The aim is to find, among 11 crystals of the WC type, a crystal with a lattice parameter c of 2.90 Å within 0.07 Å. Candidates are calculated one after another with WC in SIESTA 5.4.2. The known values of the mean atomic mass for all candidates are as follows.

```
candidate,mean atomic mass (u)
ZrN,52.62
NbN,53.46
VN,32.47
AlN,20.49
AgAu,152.42
BP,20.89
SiC,20.05
CoCu,61.24
NiCu,61.12
MnCo,56.94
NiMo,77.32
```

Within crystals of the WC type, those with a higher mean atomic mass have mostly shown a larger lattice parameter c in earlier results, and this guides the search. The search begins with NiMo. Its lattice parameter c is 4.25 Å. Since the value is too high, we turn to SiC, with a lower mean atomic mass of 20.05 u. The result is 2.57 Å. A linear estimate based on the last two results points to a mean atomic mass of about 31.30 u, and VN, the nearest remaining candidate at 32.47 u, yields 2.64 Å. To bring the value up, the search moves to a higher mean atomic mass. With 52.62 u, ZrN is chosen, and it gives 2.90 Å. This is the crystal that was sought, and no further candidates need to be checked.